**Matching a wanted mean nearest-neighbour distance within a set of crystals of space group P2_1/c**

The target is a mean nearest-neighbour distance of 2.650 Å, within 0.040 Å. There are 12 crystals of space group P2_1/c to choose from. Each is calculated in turn with r2SCAN in the unnamed plane-wave code. The table below gives the mean atomic mass of each candidate, which is already known.

```
candidate,mean atomic mass (u)
MgInPO5,31.26
AlWO4,45.80
RhSb2,115.48
HfSe2,112.14
Sb2O5,46.22
SnO2,50.24
SiO2,20.03
CO2,14.67
GeSnO4,42.56
MoO3,35.99
CaMgO4,21.40
GeO2,34.88
```

Among crystals of space group P2_1/c, a higher mean atomic mass mostly goes with a larger mean nearest-neighbour distance. This follows from earlier results and guides the search.

1. The first candidate is Sb2O5. Its mean nearest-neighbour distance comes out at 1.939 Å.
2. This is under the target. Next is HfSe2, with a higher mean atomic mass of 112.14 u. The result is 2.663 Å.

This is the crystal we were looking for. No more candidates are needed.